Screening films that contain gallium for a target surface energy

We searched among 8 films that contain gallium for one with a surface energy of 0.990 J/m², within 0.050 J/m², calculating the surface energy with PET-OMAD-S+D3(BJ) in UPET for one candidate at a time. The table below lists the mean nearest-neighbour distance of each candidate, as known from earlier calculations.

| candidate | crystal structure | film | mean nearest-neighbour distance (Å) |
|---|---|---|---|
| GaIn2AsP2(100) | Imm2 | 8.2 Å | 2.4456 |
| AlGaPN(11-20) | P3m1 | 6.9 Å | 1.9745 |
| GaInO3(11-20) | R3c | 7.9 Å | 1.9486 |
| GaAs(10-10) | wurtzite | 13.9 Å | 2.4091 |
| GaInSbAs(11-20) | P3m1 | 10.7 Å | 2.5211 |
| GaInN2(11-20) | R-3m | 9.5 Å | 2.0575 |
| GaAlAs2(11-20) | R3m | 10.1 Å | 2.4230 |
| AlGaInN3(001) | P2_1 | 9.8 Å | 1.8970 |

For films that contain gallium, a larger mean nearest-neighbour distance has mostly been found alongside a lower surface energy in earlier results, which informed the order in which candidates were examined.

The search started with AlGaInN3(001), whose surface energy comes out as 2.420 J/m². As the value lies above the target, the search continued with GaIn2AsP2(100), which has a larger mean nearest-neighbour distance of 2.4456 Å and gives 0.910 J/m². A straight line through the last two results puts the target at a mean nearest-neighbour distance of about 2.4165 Å. Of those left, GaAlAs2(11-20) comes nearest (2.4230 Å), and it gives 0.999 J/m². The crystal thus meets the target of 0.990 J/m² within the tolerance and is the one the search was aimed at.